I tried to identify which of 11 films that contain sulfur has an electron affinity matching 4.062 eV within 0.080 eV. For this I ran PBE calculations in GPAW, one candidate at a time. For the geometry of each crystal I used structures relaxed earlier with PBEsol.

From earlier calculations, I already knew the band gap of each candidate. These values are listed here:

| candidate | crystal structure | film | band gap (eV) |
|---|---|---|---|
| ZnSiCS(11-20) | – | 8 Å, S at the surface | 0.787 |
| Zn2SeS(11-20) | R3m | 5.8 Å | 2.222 |
| SnS2(110) | I-42d | 6.1 Å | 1.148 |
| Zn2TeS(11-20) | P3m1 | 4.0 Å | 3.216 |
| CaMgS2(11-20) | R-3m | 7.7 Å | 2.303 |
| SrSnS2(110) | – | 8 Å, Sn at the surface | 1.000 |
| GeSnSeS(110) | Pmc2_1 | 5.8 Å | 1.281 |
| Zn2CdHgS4(11-20) | P3m1 | 9.8 Å | 1.625 |
| PbS(110) | rock salt | 12.5 Å | 1.013 |
| AgBiS2(11-20) | R-3m | 6.2 Å | 0.711 |
| SrCaS2(110) | – | 8 Å, Ca at the surface | 2.337 |

For films that contain sulfur, earlier results suggest that the electron affinity is mostly smaller when the band gap is larger. I used this rule to pick candidates.

I started with AgBiS2(11-20), which gave 4.407 eV. To bring the result down, I went to PbS(110), which has a larger band gap (1.013 eV). Its result was 3.331 eV. Using the last two results for a linear estimate, I expected the target at a band gap of about 0.808 eV. Among the remaining crystals, ZnSiCS(11-20) with 0.787 eV was the nearest, and its result was 4.010 eV. That meets the target of 4.062 eV within the tolerance, so this is the crystal I wanted, found after three runs.